## Finding the biaxial strain in the (0001) plane at which NiAuSn2 (P-6m2) has the desired mean nearest-neighbour distance

This search concerns NiAuSn2 (P-6m2): which biaxial strain in the (0001) plane brings its mean nearest-neighbour distance to 2.647 Å, within 0.001 Å? Each run is a calculation with PBE in Quantum ESPRESSO. Only the settings -3.6, -2.4, -1.2 and 0 % are available for runs.

A first run is made at −3.6 %. It gives 2.658 Å.
The first value, obtained at the extreme setting, exceeds the target. Only one side is left open, and the next run, with −1.2 %, gives 2.642 Å.
A linear estimate through the two latest runs gives about −1.9 %. The run at the nearest setting, −2.4 %, yields 2.647 Å.
This is within the tolerance, and the search ends here.